### Finding the biaxial strain in the (010) plane that gives BaTiSO2 (Pmm2) the wanted mean nearest-neighbour distance

For BaTiSO2 (Pmm2), the mean nearest-neighbour distance should come to 2.1529 Å, within 0.0008 Å, and the task is to find the biaxial strain in the (010) plane that does this. Calculations are made with PBEsol in VASP. The calculations can be set up at -2.4, -1.6, -0.8 and 0 %, and at no other settings.

The run at 0 % comes out at 2.1692 Å.

The value so far is too high. Since stretching a crystal usually moves its atoms apart, the next run moves to -1.6 %, which gives 2.1587 Å.

A linear estimate from the last two points puts the target near -2.48 %. I run at -2.4 %, the closest setting, and get 2.1533 Å.

That is close enough to the target of 2.1529 Å, and the search stops after three runs.